Finding the biaxial strain in the (111) plane that gives Mn3S4 (Fd-3m) the wanted density

At which biaxial strain in the (111) plane does the density of Mn3S4 (Fd-3m) reach 3.797 g/cm³, within 0.010 g/cm³? We answer this with PBE calculations in VASP. We can run the calculations only at 0, +1.2, +2.4 and +3.6 %.

Starting at +1.2 %, we obtain 3.853 g/cm³. So far the result is too high. We know that stretching a crystal usually lowers its density, so the next run uses +3.6 % and gives 3.734 g/cm³.

From the last two runs, a linear estimate gives about +2.3 %. The nearest setting we can use is +2.4 %, and it gives 3.793 g/cm³. That is close enough to the target of 3.797 g/cm³, and the search ends.